For Si3Sn (P3m1), the share of Si replaced by Ge is adjusted until the lattice parameter a comes to 4.0387 Å, within 0.0060 Å. The lattice parameter a is calculated with LDA in CP2K 2026.2. Runs are available only at 0, 33.3, 66.7 and 100 %.

The search starts at 0 %. The result is 3.9740 Å.

The starting setting was the most extreme one available. Its value fell short of the target. Settings on the far side do not exist, so the search moved the other way. With 66.7 %, the value is 4.0423 Å. This value lies close enough to the target of 4.0387 Å. The search is complete.